Which of 10 crystals of space group C2/m that contain oxygen has a band gap of 1.232 eV, within 0.200 eV? The band gap is calculated for one candidate at a time, with PBEsol0 in VASP. The crystal structures had been relaxed with PBE before these calculations. The table lists the candidates with their known mean atomic mass.

| candidate | mean atomic mass (u) |
|---|---|
| Y6TaNbO14 | 46.9 |
| Lu2Si2O7 | 47.1 |
| TiO2 | 26.6 |
| AlIn2Cu3O6 | 45.3 |
| In2Si2O7 | 36.2 |
| MgSiO3 | 20.1 |
| Bi4AsBrO4 | 105.5 |
| LuGaAg2O4 | 65.6 |
| Y2Si2O7 | 31.5 |
| Sc2Si2O7 | 23.5 |

Earlier results for crystals of space group C2/m that contain oxygen show that those with a higher mean atomic mass mostly have a smaller band gap. This trend guided the choice of candidates. The search begins with In2Si2O7, which gives 5.135 eV. This lies above the target. A higher mean atomic mass is needed. Bi4AsBrO4 has 105.5 u and gives 1.181 eV. This crystal is therefore the one sought.